## Search over thickness of a hydrogen-capped film with (110) faces for a target ionisation energy in Si (Ia-3)

For Si (Ia-3), runs with RPBE in GPAW 26.7.0 search for the thickness of a hydrogen-capped film with (110) faces that brings the ionisation energy to 4.5 eV, within 0.1 eV. Before the calculations, each structure was relaxed with PBE. Sampling is restricted to 7.1, 9.4, 11.8 and 14.1 Å, with nothing in between.

With 11.8 Å as the starting point, the value is 4.3 eV. One point cannot show which way raises the value, so a second run is made at 14.1 Å: 4.2 eV. Since the last step moved away from the target, the next run is at 7.1 Å on the other side, giving 4.7 eV. Since 7.1 Å and 11.8 Å bracket the target, 9.4 Å is tried next and yields 4.5 eV. The target of 4.5 eV is met within the tolerance, and the search is complete after four runs.